### Search over share of Rh replaced by Cu for a chosen Young's modulus in Rh (fcc)

The question is which share of Rh replaced by Cu gives Rh (fcc) a Young's modulus of 445 GPa, within 20 GPa. It is answered by calculations with PET-OMAD-S, carried out in UPET. Calculations are available only at the following settings: 0, 25, 50, 75 and 100 %.

Starting at 25 %, the result is 271 GPa. This is too low, and one run does not show which way to move, so a second run is made at 0 %. It gives 439 GPa. The result agrees with the target of 445 GPa within the tolerance, so the search stops here.